The task is to identify which of 9 crystals that contain silicon has a minimum direct gap of 0.44 eV, within 0.10 eV. The minimum direct gap is calculated with r2SCAN in GPAW, one candidate at a time.

For each candidate, the mean nearest-neighbour distance is available from earlier calculations. The values are as follows.

\begin{tabular}{lrr}
\hline
candidate & structure & mean nearest-neighbour distance (Å) \\
\hline
Si7Ge & Amm2 & 2.363 \\
Si3SnC2 & P321 & 1.924 \\
Na2SrSiS4 & I-42m & 2.397 \\
Si5GeSn2 & Cmm2 & 2.448 \\
Si3Ge2Sn & Imm2 & 2.438 \\
Si3Sn & P3m1 & 2.424 \\
SiGe3O8 & C2/m & 1.825 \\
CdSiAs2 & I-42d & 2.438 \\
Si6GeSn & Amm2 & 2.397 \\
\hline
\end{tabular}

In earlier results for crystals that contain silicon, the crystals with a larger mean nearest-neighbour distance mostly have a smaller minimum direct gap. The search makes use of this.

The first candidate is Si7Ge, with a calculated minimum direct gap of 0.85 eV. The value is above the target. A larger mean nearest-neighbour distance is therefore sought, and Si3Ge2Sn (2.438 Å) is calculated next, giving 0.31 eV. A linear estimate from the two latest results gives a mean nearest-neighbour distance of approximately 2.420 Å. Of the candidates not yet calculated, Si3Sn lies nearest at 2.424 Å, and it yields 0.38 eV. It is thus the crystal that was sought, and the search ends here.